This memo reports a search for the biaxial strain in the (001) plane at which Mg4SiSnO8 (F-43m) has a density of 3.993 g/cm³, to within 0.008 g/cm³. All runs use rigid-ion Morse in LAMMPS 22 Jul 2025. Runs are available only at -1.5, 0, +1.5 and +3 %.

A first calculation at 0 % returns 4.097 g/cm³. Current result: too high. It is known that stretching a crystal usually lowers its density. That points to +3 %, which gives 3.990 g/cm³.

The result meets the target (3.993 g/cm³) within tolerance. Search complete. For reference, interpolation gives about +2.92 % as the setting for exactly 3.993 g/cm³.